### Selecting from films that contain selenium by ionisation energy

I wanted to find which of 9 films that contain selenium has an ionisation energy of 5.312 eV, within 0.050 eV, calculating the ionisation energy for one candidate at a time with PBEsol in PySCF. All structures used here had first been relaxed with PBE. From earlier calculations I already have the band gap for every candidate, as shown in the following table.

```
candidate           crystal structure                     film  band gap (eV)
Sn2Pb3Se3S2(11-20)               R-3m                    8.6 Å            1.0
Hg3TeSeS(11-20)                  P3m1                    4.5 Å            1.3
Zn2SeS(10-10)                  P6_3mc                    3.4 Å            2.2
CsRbAu2Se2(010)                     –  11 Å, Rb at the surface            1.4
Pb5Se4S(010)                     Immm                   12.4 Å            1.0
Cd2SeS(11-20)                    P3m1                    8.6 Å            1.7
BaAg2SnSe4(001)                  I222                    4.3 Å            1.5
In2CdSe4(101)                   I-42m                   10.6 Å            0.9
BiSeI(010)                       Pnma                    4.2 Å            2.0
```

Earlier results for films that contain selenium link the two properties: a larger band gap mostly means a higher ionisation energy. I pick the candidate accordingly.

My first calculation was for Cd2SeS(11-20). It gave 5.925 eV. To bring the value down, I picked Hg3TeSeS(11-20), with a smaller band gap (1.3 eV), and got 5.299 eV. The calculation for Hg3TeSeS(11-20) gave 5.299 eV, which meets the target of 5.312 eV. The search took two runs.